### Reaching a chosen density in Sr3NbRu2O9 (Cmmm) by adjusting biaxial strain in the (001) plane

We want to find the biaxial strain in the (001) plane at which Sr3NbRu2O9 (Cmmm) attains a density of 5.91 g/cm³, to within 0.02 g/cm³. This is done with a series of calculations using PBE in VASP. The calculations, however, can only be carried out at -2, -1, 0, +1 and +2 %, and at no other settings.

The first run, at 0 %, gives 6.08 g/cm³. The result up to this point is too high. It is known that stretching a crystal usually lowers its density, so the setting has to be shifted accordingly, and with +1 % the calculation gives 5.99 g/cm³.

From the last two points, a straight line hits the target at about +1.9 %. Running at +2 %, as close as the settings allow, yields 5.92 g/cm³. This meets the target of 5.91 g/cm³ within the tolerance, and so the search is finished.